## Setting the minimum optical phonon frequency of SnF2 (P4_12_12) by varying the biaxial strain in the (110) plane

We search for the biaxial strain in the (110) plane at which the minimum optical phonon frequency of SnF2 (P4_12_12) equals 26.1 cm⁻¹ within 0.4 cm⁻¹, using PBE in the unnamed plane-wave code. Runs can only be done at -1, 0, +1 and +2 %. Nothing in between is available.

The first run, at -1 %, gives 33.9 cm⁻¹. With the first run at an extreme setting giving too high a value, there was only one way to go, and +1 % was run next, giving 28.6 cm⁻¹. From a linear estimate through the last two points, the target lies near +1.9 %. The closest available setting, +2 %, yields 25.9 cm⁻¹. The target of 26.1 cm⁻¹ is met within the tolerance, and the search finishes after three runs.

Each run described in this section is given in the table, ordered by when it was made.

```
strain (%),min. optical phonon at Γ (cm⁻¹)
-1,33.9
1,28.6
2,25.9
```